Finding the biaxial strain in the (001) plane that gives MgW (Cmmm) the wanted Fermi velocity

For MgW (Cmmm), the Fermi velocity should come to 5.165 ×10⁵ m/s, within 0.020 ×10⁵ m/s, and the task is to find the biaxial strain in the (001) plane that does this. Calculations are made with PBEsol in GPAW 26.7.0. The calculations can be set up at -1.5, -0.75, 0, +0.75 and +1.5 %, and at no other settings.

First run: at 0 %, the value is 5.075 ×10⁵ m/s. The result lies below the target, and the direction is not yet known. A run at -0.75 % gives 5.171 ×10⁵ m/s.

This lies within the tolerance of the target, so the search ends here. Interpolated between the runs, 5.165 ×10⁵ m/s exactly corresponds to roughly -0.703 %.